### Target band gap in crystals of space group Fm-3m

We look for a band gap of 2.441 eV, within 0.100 eV, among 9 crystals of space group Fm-3m. Each candidate gets its own PBE+rVV10L calculation in VASP 6.6.1. All structures come from an earlier relaxation with r2SCAN.

Already known for all candidates is the mean atomic mass, listed here:

| candidate | mean atomic mass (u) |
|---|---|
| Sr2HfPbO6 | 65.7 |
| Sr2HfGeO6 | 52.2 |
| Ba2ZrHfO6 | 64.0 |
| Sr2HfSnO6 | 56.8 |
| Ag2SnBr6 | 90.4 |
| K2NaAsCl6 | 38.9 |
| K2SnBr6 | 75.1 |
| ZrHfPb2O6 | 78.0 |
| Ca2ZrHfO6 | 44.6 |

The choice is guided by earlier results. For crystals of space group Fm-3m, a higher mean atomic mass mostly means a smaller band gap.

First comes Sr2HfPbO6. The calculated band gap is 2.601 eV. Above target. We move to a higher mean atomic mass and calculate ZrHfPb2O6, at 78.0 u. This gives 2.389 eV. This crystal is the one we were looking for. The search ends after two runs.